We seek the strain along [100] under uniaxial stress at which the uniaxial stress of ZnBe3SeO3 (Pm) reaches −1.06 GPa within 0.20 GPa, using calculations with PBEsol in VASP 6.6.1. Runs exist for -1.5, -0.75, +0.75 and +1.5 % and for no other setting.

We start at +1.5 %, which gives 2.07 GPa. The result is too high. It is known that more stretching needs more tensile stress, which points to −0.75 %. The run at −0.75 % gives −1.09 GPa. The result matches the target of −1.06 GPa within tolerance, and no further runs are needed.